Search among cerium-doped crystals for a target change in volume per atom

We searched 10 cerium-doped crystals for one with a change in volume per atom of 2.340 % (within 0.100 %). Candidates were calculated one after another with PBEsol in VASP.

Each candidate's distance to the site's neighbours had been calculated earlier. These values are given below.

| candidate | crystal structure | defect | mean distance to neighbours (Å) |
|---|---|---|---|
| Si2GeN4 | Pm | Ce-doped, cell of 28 atoms | 2.12 |
| Al3GaO6 | R3 | Ce-doped, cell of 40 atoms | 2.32 |
| Sc2AlGaO6 | R3 | Ce-doped, cell of 40 atoms | 2.34 |
| Si5GeN8 | I-4 | Ce-doped, cell of 28 atoms | 2.20 |
| Sn3N4 | Fd-3m | Ce-doped, cell of 28 atoms | 2.31 |
| Si7Ge5N16 | P1 | Ce-doped, cell of 28 atoms | 2.17 |
| In3BiO6 | R3 | Ce-doped, cell of 30 atoms | 2.30 |
| Al3InO6 | R3 | Ce-doped, cell of 40 atoms | 2.25 |
| Al2O3 | R-3c | Ce-doped, cell of 40 atoms | 2.31 |
| Si3N4 | I-43d | Ce-doped, cell of 28 atoms | 2.17 |

The choice followed earlier results for cerium-doped crystals, in which a larger distance to the site's neighbours was mostly accompanied by a smaller change in volume per atom.

For Ce-doped Si7Ge5N16, the first candidate, the result was 3.724 %. This was too high, so a crystal with a larger distance to the site's neighbours came next: Ce-doped Al3InO6, whose distance to the site's neighbours is 2.25 Å. It gave 6.039 %. For Ce-doped Al3InO6, the value moved away from the target, which showed that the distance to the site's neighbours was not the only factor. We carried on with the search. Since the result was too high, we chose Ce-doped Sc2AlGaO6, with a larger distance to the site's neighbours (2.34 Å). Its result was 2.326 %. This was the crystal we were looking for, so the search ended after three runs.